## Search among crystals of space group Fm-3m for a target maximum lasting d-shell moment

The aim is to find, among 9 crystals of space group Fm-3m, one with a maximum lasting d-shell moment of 2.23 μB, within 0.08 μB. Candidates are calculated one after the other with PBEsol+DMFT in w2dynamics. Before these calculations, all structures had been relaxed with PBEsol. DMFT describes the paramagnet at 600 K. The table lists the maximum instantaneous d-shell moment of every candidate, taken from earlier calculations.

```
candidate,max. instantaneous moment of a d shell (μB)
Ba2FePbO6,3.69
FeRu7,2.12
CoNi7,1.78
CoPt7,2.02
FeCu7,2.57
Mn3Si,2.70
Zn6Mo,1.71
Ga6Mo,1.79
MnFe3,2.67
```

The search is guided by earlier results for crystals of space group Fm-3m, in which a larger maximum instantaneous d-shell moment mostly came with a larger maximum lasting d-shell moment. First, Ga6Mo is calculated. Result: 0.30 μB. The result falls short of the target. Next comes MnFe3, whose maximum instantaneous d-shell moment is larger at 2.67 μB. Result: 1.90 μB. The last two results define a straight line that reaches the target at a maximum instantaneous d-shell moment of about 2.85 μB. The next candidate, Mn3Si (2.70 μB), gives 2.22 μB. The crystal meets the criterion, so no further candidate is needed. Total: three runs.